The question is at which biaxial strain in the (001) plane the mean nearest-neighbour distance of PbF2 (Pnma) reaches 2.4907 Å, within 0.0009 Å. We answer it with vdW-DF-cx calculations in SIESTA. Keep in mind that calculations are possible at 0, +1.2, +2.4 and +3.6 % and at no other settings.

Run 1 is made at 0 %. Result: 2.4924 Å. The first run used a setting at one end of the available range, and its result came out too high. Only settings on one side are left to try, so the next run uses +2.4 %. It gives 2.4779 Å. The runs at 0 % and +2.4 % lie on either side of the target. A run at +1.2 %, between them, gives 2.4902 Å. That is close enough to the target, and no further run is needed.

The table that follows records each run in turn, in the order of execution.

```
strain (%)  mean nearest-neighbour distance (Å)
0                                        2.4924
2.4                                      2.4779
1.2                                      2.4902
```